**Searching films with (001) faces for a target work function**

The question is which of 10 films with (001) faces has a work function of 4.805 eV within 0.090 eV. To answer it, we calculate the work function with PBEsol in GPAW 26.7.0, taking the candidates one by one. The following table summarises the mean nearest-neighbour distance for all candidates, as obtained in earlier calculations.

<table>
<tr><th>candidate</th><th>crystal structure</th><th>film</th><th>mean nearest-neighbour distance (Å)</th></tr>
<tr><td>LiMgAg(001)</td><td>–</td><td>10 Å, Li at the surface</td><td>2.7857</td></tr>
<tr><td>Pt2SiGe(001)</td><td>P2_1/c</td><td>11.0 Å</td><td>2.4099</td></tr>
<tr><td>PtSn4(001)</td><td>Ccce</td><td>6.4 Å</td><td>2.6417</td></tr>
<tr><td>NiS2(001)</td><td>Pa-3</td><td>8.3 Å</td><td>2.1576</td></tr>
<tr><td>Ni3Pd2(001)</td><td>Immm</td><td>6.6 Å</td><td>2.4538</td></tr>
<tr><td>FeB(001)</td><td>Pnma</td><td>9.9 Å</td><td>1.9178</td></tr>
<tr><td>CaBi2(001)</td><td>Cmcm</td><td>9.1 Å</td><td>3.1137</td></tr>
<tr><td>Hf2NbN3(001)</td><td>Immm</td><td>4.7 Å</td><td>2.1685</td></tr>
<tr><td>Ta2NbC3(001)</td><td>Immm</td><td>4.7 Å</td><td>2.1676</td></tr>
<tr><td>BaCaBi4(001)</td><td>–</td><td>9 Å, Ba at the surface</td><td>3.1505</td></tr>
</table>

Earlier results for films with (001) faces show that those with a larger mean nearest-neighbour distance mostly have a smaller work function, and this guides our choice among the candidates. Beginning with LiMgAg(001), we find a work function of 2.716 eV. As the last result is too low, we pick FeB(001), whose mean nearest-neighbour distance of 1.9178 Å is smaller, and find 4.848 eV. The result lies close enough to the target of 4.805 eV, and this crystal is therefore the one sought.